Calculations with PET-OMat-S in UPET were used to find the pressure that brought the lattice parameter b of Ge3Te2Se (C2/m) to 12.28 Å, within 0.01 Å. Runs were possible only at 0, 1, 2, 3 and 4 GPa.

Run 1 was made at 0 GPa and gave 12.51 Å.

Result too high. Because pressure usually shortens the lattice parameters, the search moved to 1 GPa, which returned 12.42 Å.

A straight line through the last two runs reached the target at about 2.6 GPa. The nearest available setting was 3 GPa, which gave 12.29 Å.

The result lay within the tolerance, so the search stopped there.